**Picking from crystals that contain nitrogen a crystal with the right band gap**

Among 12 crystals that contain nitrogen, the aim was to find one whose band gap is 0.857 eV, give or take 0.100 eV. Each candidate was calculated in turn with GLLB-SC, using GPAW. The crystal structures themselves come from an earlier relaxation with PBEsol.

The table below lists each candidate together with its mean atomic mass, known beforehand.

```
candidate,structure,mean atomic mass (u)
AlGa2N3,P3m1,34.74
ZrGe2N4,R3m,41.79
HfSi5N8,Pm,30.78
Y2AlN3,Immm,41.14
B3PN2,I-4m2,15.24
Ca2NF,P-3m1,28.29
ZnSnN2,Pna2_1,53.03
InAlN2,Cm,42.45
NaN3,C2/m,16.25
MgGa2GeN4,I-4,36.55
GaBN2,R3m,27.14
TiCdN2,R-3m,47.07
```

Past results for crystals that contain nitrogen show the mean atomic mass and band gap moving in opposite directions for the most part, with a higher mean atomic mass generally meaning a smaller band gap. That shaped the order of the search.

The search began with GaBN2, giving 4.795 eV.

That is too high, so the next candidate had a higher mean atomic mass: ZnSnN2, at 53.03 u. It gave 0.886 eV.

So this is the crystal in question, and the search ended after two runs.